The question addressed here is which pressure yields a lattice parameter a of 2.726 Å for PtRu (WC type), within 0.001 Å. It is answered by PET-MAD-S 1.6 calculations in UPET. The set of settings for which runs are possible is limited to 0, 2, 4, 6 and 8 GPa.

The first calculation, at 0 GPa, gives 2.742 Å. Because pressure usually shortens the lattice parameters, and the current value is too high, the search was moved to 2 GPa. There, 2.735 Å was obtained. Assuming a linear dependence between the last two points, the target would be reached at about 4.6 GPa. At 4 GPa, the nearest setting available, 2.728 Å is obtained. The target has not yet been reached in the direction taken, and the search is continued at 6 GPa, where 2.722 Å is obtained. The results for 4 GPa and 6 GPa, two adjacent settings, lie on either side of 2.726 Å, and both lie outside the tolerance. 4 GPa gives the closest value, 2.728 Å. A linear estimate between the two results places the target at about 4.7 GPa.

For reference, the full sequence of runs is provided in the table that follows.

```
pressure (GPa)  a (Å)
0               2.742
2               2.735
4               2.728
6               2.722
```